We want the density of Nb (bcc) at 10.819 g/cm³, within 0.400 g/cm³. Calculations with PBEsol in VASP tell us which share of Nb replaced by Ta achieves this. Runs are available at 0, 25, 50, 75 and 100 % and at no other setting, so the answer must be one of these.

Our first setting is 0 %. It gives 8.832 g/cm³.

Our first choice is the setting at one end of the range, and the result is too low. Only one side is left to search. We continue with 25 %, which gives 10.889 g/cm³.

This result meets the target within the tolerance, and the search ends.